Goal: a minimum direct gap of 2.771 eV for CdSnO3 (R32), within 0.010 eV, by adjusting the biaxial strain in the (11-20) plane. All runs use PBE0@PBE in GPAW 26.7.0. The geometries come from a prior relaxation carried out with PBE. In this workflow I am limited to the settings -3, -1.5, 0, +1.5 and +3 %.

The first run, at 0 %, gives 2.728 eV. Too low so far. I need a second point to see the direction, and the run at −3 % gives 2.796 eV. A straight line through the last two runs reaches the target at about −1.9 %. The nearest available setting is −1.5 %, which gives 2.764 eV. With that, the target is met and no further runs are needed.